## Selecting among films with (11-20) faces by surface energy

There are 13 films with (11-20) faces to choose from. We look for one with a surface energy of 0.268 J/m², within 0.060 J/m², calculating one candidate at a time with PBE in VASP 6.6.1.

The following table gives the mean nearest-neighbour distance of the candidates. The values come from earlier calculations.

```
candidate         crystal structure   film  mean nearest-neighbour distance (Å)
Ca2NCl(11-20)                 P-3m1  7.2 Å                                 2.39
Al2Ga3Sb5(11-20)                R3m  6.6 Å                                 2.69
Si6SnPb(11-20)                  R3m  8.2 Å                                 2.45
CoPtSeO(11-20)                  R3m  7.9 Å                                 2.03
GaInTe2(11-20)                 R-3m  6.4 Å                                 2.85
ScCuS2(11-20)                  P3m1  5.6 Å                                 2.32
La2Se2S(11-20)                P-6m2  4.6 Å                                 2.82
MgNiO2(11-20)                  R-3m  6.0 Å                                 2.01
Y2SO2(11-20)                  P-3m1  7.6 Å                                 2.30
Pb3TeSeS(11-20)                P3m1  6.6 Å                                 2.79
Ni2Cu(11-20)              CdI2 type  6.3 Å                                 2.42
AlAg(11-20)                 WC type  8.9 Å                                 2.72
MgCd2SeS2(11-20)               P3m1  8.4 Å                                 2.49
```

Among films with (11-20) faces, a larger mean nearest-neighbour distance has in earlier results mostly gone together with a lower surface energy. The search draws on this tendency.

1. Starting with Pb3TeSeS(11-20), we obtain 0.377 J/m².
2. This is too high, so a crystal with a larger mean nearest-neighbour distance comes next. It is GaInTe2(11-20), with a mean nearest-neighbour distance of 2.85 Å, and it gives 0.263 J/m².

The tolerance is satisfied. The search ends with this crystal.